# How the shear strain between [010] and [001] changes the mean nearest-neighbour distance of FeCu2GeS4 (I-42m)

In this example we search for a value of the shear strain between [010] and [001]. At that value, the mean nearest-neighbour distance of FeCu2GeS4 (I-42m) should be 2.295 Å, give or take 0.001 Å. We use PBE in VASP for every run. Keep in mind that only a few settings are available. They are 0, +1.5, +3 and +4.5 %.

We begin at 0 %. The first run gives 2.298 Å. The first run sat at one end of the range of settings, and its result came out too high. That leaves settings on one side only. The next run, at +1.5 %, gives 2.296 Å. This value lies within the tolerance. The search ends after two runs.